The question here is at which pressure the mean nearest-neighbour distance of Ti2In3Au3 (Amm2) reaches 2.8597 Å, within 0.0020 Å. I answer it with calculations using MACE-MPA-0 in MACE 0.3.16. For reference, the settings that can be run are 0, 1.5, 3, 4.5 and 6 GPa. Values in between cannot be computed directly.

The run at 1.5 GPa comes out at 2.8668 Å. So far the result is too high. It is known that pressure usually brings the atoms closer together. That points to 4.5 GPa as the next setting, and it gives 2.8516 Å. The straight line through the two latest points crosses the target at roughly 2.9 GPa. At 3 GPa, the nearest setting, the value is 2.8590 Å. With this result inside the tolerance, the search is complete after three runs.

Below is the full list of these runs, in the order in which they were run.

```
pressure (GPa)	mean nearest-neighbour distance (Å)
1.5	2.8668
4.5	2.8516
3	2.8590
```